**Finding the pressure for a target minimum direct gap in GaAlAs2 (R3m)**

The goal is a minimum direct gap of 0.838 eV for GaAlAs2 (R3m), within 0.008 eV. The setting varied is the pressure. Calculations use PBEsol in VASP. Runs are possible only at the following settings: 0, 0.5, 1, 1.5 and 2 GPa.

A first calculation is made at 0.5 GPa. It returns 0.852 eV. This value is too high. A single run does not show which direction lowers it. A second run is therefore made at 0 GPa. It gives 0.812 eV. The results for the neighbouring settings 0 GPa and 0.5 GPa enclose the target of 0.838 eV. Both lie outside the tolerance. The workflow reports 0.5 GPa as the closest, with 0.852 eV. A straight line through the two results crosses the target at about 0.32 GPa.